At which biaxial strain in the (001) plane does the in-plane stress of IrRu3O8 (C2/m) reach -2.104 GPa, within 0.500 GPa? Calculations with r2SCAN in VASP answer this. Calculations are available only at the following settings: -1.5, -0.75, +0.75 and +1.5 %.

The search begins at -1.5 %, with a result of -4.784 GPa. The value so far is too low. Since more stretching needs more tensile stress, the next run moves to +0.75 %, which gives 2.437 GPa. From the last two runs, a linear estimate gives about -0.66 %. The closest available setting, -0.75 %, yields -2.365 GPa. That falls within the tolerance, which ends the search. It took three runs in total.